Matching a required electron affinity within sheets that contain nitrogen

Goal: among 11 sheets that contain nitrogen, find one with an electron affinity of 5.192 eV within 0.080 eV. The electron affinity is computed with PBE+D3(BJ) in VASP for one candidate after another. For each candidate, the band gap is known from earlier calculations:

| candidate | form | band gap (eV) |
|---|---|---|
| ZrBrN | turned 180°, Br over Br | 1.56 |
| AlB3P2N2 | single layer | 1.65 |
| Zr2TiSnN4Cl4 | single layer | 1.38 |
| BiAsN2F2 | single layer | 2.33 |
| ZrNCl | 3 layers | 1.80 |
| ZrSnN2Cl2 | 2 layers | 1.35 |
| AgNO2 | 3 layers | 0.73 |
| BiSbN2F2 | single layer | 1.82 |
| Sn2BrN | single layer | 0.52 |
| HfIN | 3 layers | 0.94 |
| ZrHf3N4Cl4 | single layer | 2.24 |

Earlier results for sheets that contain nitrogen show that those with a larger band gap mostly have a smaller electron affinity. This relation guides the choice among the candidates.

The first calculation, for ZrSnN2Cl2, gives an electron affinity of 5.682 eV. Since the result is above the target, I picked a crystal with a larger band gap: ZrNCl, at 1.80 eV. It gives 4.752 eV. A straight line through the last two points gives a target band gap of roughly 1.59 eV. Among those left, ZrBrN is closest at 1.56 eV, and its result is 4.637 eV. The result for ZrBrN moved away from the target, against the rule of thumb, so band gap is not the only factor. I continue the search. Since the result is below the target, I picked a crystal with a smaller band gap: Zr2TiSnN4Cl4, at 1.38 eV. It gives 5.208 eV. This crystal meets the criterion, so I stopped after four runs.